# Finding the strain along [0001] under uniaxial stress that gives Ga3In5Se6S2 (P3m1) the right density

At what strain along [0001] under uniaxial stress does Ga3In5Se6S2 (P3m1) arrive at a density of 5.10 g/cm³, give or take 0.01 g/cm³? The search below answers this with PET-MAD-S 1.6+D3(BJ) calculations in UPET 0.3.1. Because runs can only be performed at -1.6, -0.8, 0, +0.8 and +1.6 %, the question comes down to choosing among these settings.

A first calculation at −0.8 % yields 5.16 g/cm³. It is known that stretching a crystal usually lowers its density. Since the value found so far is too high, the search shifts accordingly to +0.8 %, where the result is 5.10 g/cm³. That falls inside the tolerance, which brings the search to a close.